Which of the crystals of space group P2_1/m that contain oxygen has the band gap I need

The question is which of 13 crystals of space group P2_1/m that contain oxygen has a band gap of 6.8 eV, within 0.2 eV. I calculated candidates one at a time using HSE06@PBE in GPAW 26.7.0. The crystal structures were relaxed with PBEsol before these calculations. The candidates, with their known mean atomic mass:

| candidate | mean atomic mass (u) |
|---|---|
| GeSO3 | 30.5 |
| GeSnO2 | 55.8 |
| K4SiSnO6 | 33.3 |
| MgGeO2 | 32.2 |
| CdSO3 | 38.5 |
| BaTeO3 | 62.6 |
| GeSnO4 | 42.6 |
| HfGeO4 | 52.5 |
| BaZrAl2O6 | 37.9 |
| Rb2AgAsO4 | 52.2 |
| ZnSnO2 | 54.0 |
| K2SiSnCO7 | 29.1 |
| LiClO3 | 18.1 |

Earlier results for crystals of space group P2_1/m that contain oxygen show that those with a higher mean atomic mass mostly have a smaller band gap. I used this to guide the choice.

I began with GeSnO4 and got 3.1 eV.

Too low. I moved to K2SiSnCO7, whose mean atomic mass is lower at 29.1 u, and got 5.1 eV.

Since the result is below the target, I picked LiClO3, with a lower mean atomic mass of 18.1 u. Its result is 6.7 eV.

That matches the target of 6.8 eV within the tolerance, so this crystal is the one, found after three runs.